Using biaxial strain in the (0001) plane to adjust the mean nearest-neighbour distance of ZrSnSe3S (P3m1)

Calculations with SevenNet-l3i5+D3(BJ) in SevenNet are used to answer one question: at which biaxial strain in the (0001) plane does ZrSnSe3S (P3m1) reach a mean nearest-neighbour distance of 2.6566 Å, within 0.0020 Å? The available settings are limited to -2.4, -1.2, 0, +1.2 and +2.4 %. Other settings cannot be computed.

We start at 0 %. The result is 2.6655 Å.

Here the result is too high. Since stretching a crystal usually moves its atoms apart, we can tell where to look rather than guess. The next run uses −1.2 %, and it yields 2.6569 Å. This meets the target of 2.6566 Å within the tolerance. The search took two runs.